### Finding the strain along [110] under uniaxial stress that gives MgSiN2 (I-42d) a target band gap

Here I determine, with PBEsol calculations in VASP, the strain along [110] under uniaxial stress at which MgSiN2 (I-42d) has a band gap of 3.39 eV within 0.01 eV. The available settings are 0, +1, +2 and +3 %, and I have no runs between them.

The run at +3 % comes first and gives 3.46 eV.

At the extreme setting used first, the computed value is too high. The remaining settings lie on a single side, and +1 % is taken next. It gives 3.39 eV. This result is within the tolerance, which ends the search after two runs.